**Tuning the band gap of YScAlN3 (I4mm) by pressure**

Calculations with PBE in CP2K were used to locate the pressure at which the band gap of YScAlN3 (I4mm) came to 0.37 eV, within 0.01 eV. Only the settings 0, 3, 6, 9 and 12 GPa were available for the calculations.

The search began at 12 GPa, which gave 0.24 eV. With the first result too low at an end of the available range, all remaining candidates lay on a single side. 9 GPa was tried next and gave 0.28 eV.

A straight line through the last two runs reached the target at about 2.3 GPa. The nearest available setting, 3 GPa, gave 0.37 eV. The target of 0.37 eV was thus met within the tolerance, and no further runs were made.